Problem: which of 11 crystals that contain copper has a mean nearest-neighbour distance of 2.696 Å, to within 0.020 Å? We calculate the mean nearest-neighbour distance with PBEsol in VASP, one candidate at a time. For each candidate we already have the mean atomic mass, which is shown here.

| candidate | mean atomic mass (u) |
|---|---|
| Cu2AuSn (Cmcm) | 110.69 |
| Ti2AlCu (P4/mmm) | 46.57 |
| TiCuW (P4/nmm) | 98.42 |
| In2CuSn (Heusler) | 102.97 |
| Al4NiCu2Ru (Pmmm) | 49.35 |
| Zn2BeCu3 (P-3m1) | 55.07 |
| NbCu (NiAs type) | 78.23 |
| Ni4Cu5Sn3 (P3m1) | 75.72 |
| NiCu5Sn2 (Pmm2) | 76.73 |
| MgCuPI (Pmm2) | 61.43 |
| CuAg2Sn (I-4m2) | 99.50 |

Previous results for crystals that contain copper indicate that the mean nearest-neighbour distance is mostly larger when the mean atomic mass is higher. That helps us choose among the candidates. Our first candidate, Al4NiCu2Ru, gives 2.526 Å. As the value falls short of the target, the next candidate is chosen with a higher mean atomic mass. This is Ni4Cu5Sn3 (75.72 u), which yields 2.553 Å. The result is below target, so TiCuW, with a higher mean atomic mass of 98.42 u, is next. It gives 2.620 Å. With the value too low, the next choice is Cu2AuSn, which has a higher mean atomic mass of 110.69 u and gives 2.685 Å. That makes it the crystal we set out to find.